# Which share of Ga replaced by Al gives the wanted mean nearest-neighbour distance for YGa2InO6 (R3)

For YGa2InO6 (R3), I need the share of Ga replaced by Al that brings the mean nearest-neighbour distance to 2.0277 Å, within 0.0040 Å. The runs use PBEsol in VASP. I have no settings other than 0, 25, 50, 75 and 100 % to work with.

I begin with 75 % and get 1.9870 Å.

Too low, direction unknown. I try 25 % and get 2.0178 Å.

Drawing a straight line through the last two results, I expect the target at about 9 %. At 0 %, the nearest setting, the result is 2.0374 Å.

The search ends without a match. 0 % and 25 % are neighbouring settings whose results bracket 2.0277 Å, yet both miss the tolerance. I keep 0 % as the closest, at 2.0374 Å. Interpolating linearly, 2.0277 Å would be reached at about 12 %.